Using MACE with MACE-MPA-0, 14 crystals that contain lead are screened one at a time for a longitudinal speed of sound of 3.9 km/s, within 0.1 km/s. For each candidate, the volume per atom is already known from earlier calculations:

| candidate | structure | volume per atom (Å³) |
|---|---|---|
| ZnBePb2As4 | I-42m | 25.45 |
| RhPb | R-3m | 20.23 |
| MnAgPtPb | F-43m | 18.57 |
| SrSn2PbO6 | P4/mmm | 13.89 |
| SiGeSnPbO8 | Pmmm | 11.36 |
| Si5Ge2PbC4 | R3 | 14.94 |
| LaPb2Bi | P4/mmm | 31.10 |
| Pb2SeS | P4/mmm | 28.83 |
| Cd2PbS3 | P-3m1 | 22.72 |
| SiGePbN4 | Pm | 13.87 |
| Ta4SnPbC4 | P3m1 | 16.71 |
| Ti2SnPbO6 | P4mm | 14.56 |
| TaPb2BiO6 | R-3 | 15.62 |
| PtRhPb4 | Cmme | 23.67 |

Earlier results for crystals that contain lead show that those with a larger volume per atom mostly have a lower longitudinal speed of sound. This guides the choice of candidates.

1. Si5Ge2PbC4 was calculated first and gives 5.4 km/s.
2. That is too high, so a crystal with a larger volume per atom is next: Cd2PbS3, with a volume per atom of 22.72 Å³. It gives 3.9 km/s.

Target of 3.9 km/s met. This crystal is the one the search was after.